Zr3Hf2O10 (I4/mmm): the biaxial strain in the (001) plane required for a given minimum direct gap

The biaxial strain in the (001) plane at which the minimum direct gap of Zr3Hf2O10 (I4/mmm) reaches 3.210 eV, within 0.020 eV, was determined by calculations with PBE in VASP. The settings at which runs are possible are limited to 0, +0.75, +1.5 and +2.25 %.

A value of 3.491 eV was obtained from the first run, at 0 %. Since the first run already used an extreme setting and its value came out too high, the search could only continue in one direction. The next run was made at +0.75 %, which gave 3.343 eV. A linear estimate from the last two runs puts the target at about +1.42 %, so the nearest setting available, +1.5 %, was used next. It gave 3.197 eV. The tolerance is met by this value, so the search was concluded.